Among 11 crystals of space group P-1, the one with a minimum direct gap of 4.013 eV, within 0.100 eV, was sought. The minimum direct gap was calculated for one candidate at a time with HSE06@PBE in GPAW. Prior to these calculations, the structures were relaxed with PBE. The mean atomic mass of each candidate is already known and is listed below.

| candidate | mean atomic mass (u) |
|---|---|
| BiSbAs2O10 | 45.76 |
| Rb4SnO4 | 58.29 |
| Pb2B2O5 | 57.34 |
| LiZnP2HO7 | 20.61 |
| HfNF | 70.50 |
| Ag2CO3 | 45.96 |
| MgAs2H4O8 | 20.41 |
| RuP4 | 44.99 |
| K4SnO4 | 37.68 |
| CaAs2H4O8 | 21.46 |
| SrAs2H4O8 | 24.63 |

For crystals of space group P-1, earlier results indicate that the minimum direct gap is mostly smaller where the mean atomic mass is higher. This was taken into account when the candidates were chosen. First, CaAs2H4O8 was calculated, yielding a minimum direct gap of 5.752 eV. As the value exceeded the target, RuP4, whose mean atomic mass is higher at 44.99 u, was calculated next and gave 2.148 eV. A straight line through the last two results places the target at a mean atomic mass of about 32.81 u. Of the remaining candidates, K4SnO4 comes nearest (37.68 u), and it gave 3.963 eV. This crystal is thus the one that was looked for, and no further candidates were calculated.